**Matching a target band gap within crystals with the wurtzite structure**

Using LDA in FLEUR, we calculate the band gap of 11 crystals with the wurtzite structure one by one until one comes within 0.080 eV of 4.223 eV. All geometries were relaxed with r2SCAN beforehand. Known mean atomic mass of the candidates:

```
candidate	mean atomic mass (u)
InP	72.90
AlN	20.49
InAs	94.87
CdSe	95.69
AlAs	50.95
InSb	118.29
LaN	76.46
ZnS	48.72
HgS	116.33
AlP	28.98
TaN	97.48
```

The choice is guided by a trend seen in earlier results for crystals with the wurtzite structure: the ones with a higher mean atomic mass mostly have a smaller band gap. The first candidate, AlP, gives 1.804 eV. To bring the value up, we choose a crystal with a lower mean atomic mass, namely AlN (20.49 u). The result is 4.268 eV. This is close enough to the target of 4.223 eV, so the search ends with this crystal after two runs.